## Selecting a crystal by maximum zone-centre phonon frequency without LO shift from crystals that contain tin

Among 11 crystals that contain tin, which one reaches a maximum zone-centre phonon frequency without LO shift of 513.3 cm⁻¹ within 30.0 cm⁻¹? PET-MAD-S 1.6 calculations in UPET test one candidate at a time. The following table lists the volume per atom for every candidate, taken from earlier calculations.

| candidate | volume per atom (Å³) |
|---|---|
| Cs4SnS4 (P-43m) | 38.37 |
| CuSnBi2 (Pm) | 26.18 |
| In2CuSn (P2_1/m) | 22.23 |
| HgSn2Pb2Te5 (P4mm) | 32.18 |
| ZrSi8SnC10 (R3m) | 11.49 |
| WSnO5 (Pc) | 13.56 |
| Ga3Au2Ir2Sn3 (Pm) | 19.60 |
| AlSnS2F (P4/mmm) | 17.06 |
| InCuSn (I4/mmm) | 21.05 |
| Sn5PbC6 (P3m1) | 16.45 |
| HfSn2Pb3S9 (Cmmm) | 25.20 |

Among crystals that contain tin, a larger volume per atom has mostly gone with a lower maximum zone-centre phonon frequency without LO shift in earlier results, and the search uses this as a guide.

For the first candidate, InCuSn, the maximum zone-centre phonon frequency without LO shift comes out as 149.4 cm⁻¹. The result is too low. A crystal with a smaller volume per atom follows, ZrSi8SnC10 at 11.49 Å³, and gives 916.5 cm⁻¹. By a linear estimate, the target lies at a volume per atom of about 16.51 Å³. The next candidate is Sn5PbC6, nearest at 16.45 Å³, with a result of 633.3 cm⁻¹. The last two results, joined by a straight line, call for a volume per atom near 18.55 Å³. Among those left, Ga3Au2Ir2Sn3 (19.60 Å³) is closest. It gives 282.2 cm⁻¹. Drawing a straight line through the last two results gives a volume per atom of about 17.53 Å³. AlSnS2F, with 17.06 Å³, lies nearest and yields 510.0 cm⁻¹. Its result meets the target of 513.3 cm⁻¹ within the tolerance, and the search among the crystals ends.